To find the strain along [100] under uniaxial stress that gives Ni2WMo2 (C2/m) a density of 11.84 g/cm³ within 0.01 g/cm³, I ran PET-OMat-S calculations in UPET 0.3.1. Settings other than -2, -1, 0, +1 and +2 % cannot be run.

The first setting is 0 %. The result is 11.80 g/cm³. The value so far is too low. Since stretching a crystal usually lowers its density, the next run was -2 %, which gave 11.89 g/cm³. Drawing a straight line through the last two results puts the target near -0.9 %. I ran the nearest setting, -1 %, and got 11.84 g/cm³. That is close enough to 11.84 g/cm³, so no further runs are needed.